This section looks for a crystal among 11 films with (111) faces whose work function is 5.1 eV, within 0.1 eV. Candidates are calculated one after another with PBEsol in the unnamed plane-wave code. The table below lists the mean nearest-neighbour distance of each candidate, taken from earlier calculations.

```
candidate,crystal structure,film,mean nearest-neighbour distance (Å)
GdScPt6(111),–,"9 Å, Sc at the surface",2.788
VNi2Si3(111),–,"12 Å, V at the surface",2.299
CoSi2(111),fluorite,12.3 Å,2.281
AuSn2(111),fluorite,7.7 Å,2.846
AlFe3(111),Cu3Au type,10.4 Å,2.485
PdTe2(111),Pa-3,11.4 Å,2.657
ThPb3(111),–,"11 Å, Pb at the surface",3.277
CoPt3(111),Cu3Au type,11.1 Å,2.657
ScAl3(111),Cu3Au type,7.1 Å,2.832
NiSi2(111),fluorite,12.4 Å,2.311
CeMgAl6(111),–,"10 Å, Mg at the surface",2.873
```

Earlier results for films with (111) faces show that those with a larger mean nearest-neighbour distance mostly have a smaller work function. This guides the choice of candidates. The search begins with CeMgAl6(111), which gives 4.1 eV. Since the value is below the target, a candidate with a smaller mean nearest-neighbour distance is chosen: NiSi2(111), at 2.311 Å. Its result is 4.6 eV. Too low. The search turns to CoSi2(111), whose mean nearest-neighbour distance of 2.281 Å is smaller, and finds 5.1 eV. The search ends here, since this crystal meets the target of 5.1 eV.